Finding the biaxial strain in the (0001) plane that gives CaZnO2 (P3m1) a set density

At which biaxial strain in the (0001) plane does the density of CaZnO2 (P3m1) come to 4.717 g/cm³? We accept results within 0.010 g/cm³. The calculations use PET-OMat-S in UPET. Only the following settings are possible for the runs: -2, -1, 0, +1 and +2 %.

The first run is at 0 %. It gives 4.747 g/cm³. The value so far is too high. We know that stretching a crystal usually lowers its density. So the next run used +1 %. It gave 4.683 g/cm³. The settings 0 % and +1 % are neighbours. The target of 4.717 g/cm³ lies between their results. Neither result is within the tolerance. The closest one is 0 %, with 4.747 g/cm³. A straight line between the two results reaches the target at about +0.5 %.